In this example we ask which of 8 crystals that contain hydrogen has a density of 6.70 g/cm³, within 0.10 g/cm³. The density is calculated for one candidate at a time, using r2SCAN in VASP 6.6.1. The following table lists the known mean atomic mass of each crystal.

| candidate | structure | mean atomic mass (u) |
|---|---|---|
| CuBiH4 | R-3m | 46.09 |
| CaGaSnH | P3m1 | 57.38 |
| NiHS2 | Cmcm | 30.96 |
| BaAlSiH | P3m1 | 48.35 |
| HfTiV4H8 | I-4 | 31.30 |
| AuHgH3 | cubic perovskite | 80.12 |
| TbH2 | fluorite | 53.65 |
| MgH2 | Pbcn | 8.77 |

For crystals that contain hydrogen, earlier results suggest a simple rule: where the mean atomic mass is higher, the density is mostly higher as well. We let this rule guide the search.

A first calculation is made for MgH2. The result is 1.49 g/cm³.

The result falls short of the target. Following the rule of thumb, we move to a higher mean atomic mass and calculate CuBiH4, whose mean atomic mass is 46.09 u. The result is 7.42 g/cm³.

Since the value is too high, the next candidate should have a lower mean atomic mass. We take HfTiV4H8 (31.30 u) and find 6.67 g/cm³.

This crystal meets the target within the tolerance, which concludes the search.